Adjusting the biaxial strain in the (010) plane to bring Ge7Sn5 (C2) to a target volume per atom

Ge7Sn5 (C2): which biaxial strain in the (010) plane gives a volume per atom of 24.5 Å³, to within 0.1 Å³? Calculations with r2SCAN in VASP 6.6.1 should answer this. Only -1.5, 0, +1.5 and +3 % can be run, and nothing else is available.

Began at 0 % and got 25.1 Å³. −1.5 % next, because the value is too high and stretching a crystal usually gives it more volume. Result: 24.5 Å³. Inside the tolerance, so search finished. Total: two runs.